At which biaxial strain in the (0001) plane does the volume per atom of CdSiGe2Te5 (P3m1) reach 26.849 Å³, to within 0.010 Å³? We answer this with rev-vdW-DF2 calculations in VASP. Only the settings -2.4, -1.6, -0.8 and 0 % are available for runs.

Starting at −1.6 %, we get 26.962 Å³. The value so far is too high. Since stretching a crystal usually gives it more volume, the next run uses −2.4 %, which gives 26.850 Å³. This is within the tolerance, so the search ends here.